Searching crystals of space group I4/mmm that contain chlorine for a target minimum direct gap

Using r2SCAN in VASP, we calculated the minimum direct gap for one candidate at a time in order to find which of 8 crystals of space group I4/mmm that contain chlorine reaches 2.272 eV within 0.100 eV.

For reference, the previously calculated formation energy of each candidate is given in the table.

| candidate | formation energy (eV/atom) |
|---|---|
| Cs2SnPbBr2Cl4 | -1.6334 |
| Cs2SnBr4Cl2 | -1.6391 |
| Li3ScCl4F2 | -2.5796 |
| Au5Cl4F | -0.0843 |
| Na3BrCl2 | -2.0225 |
| Cs2Pb2BrCl5 | -1.7276 |
| Cu5Cl4F | -0.5187 |
| Ag5Cl4F | -0.6864 |

In previous work on crystals of space group I4/mmm that contain chlorine, crystals with a higher formation energy were found for the most part to have a smaller minimum direct gap. This observation informed the order in which candidates were examined.

The search started with Cs2SnBr4Cl2, yielding 1.994 eV.

To raise the value, a candidate with a lower formation energy was selected. Cs2Pb2BrCl5, with -1.7276 eV/atom, gave 2.297 eV.

As the value lies within the tolerance, this is the crystal sought, found after two runs.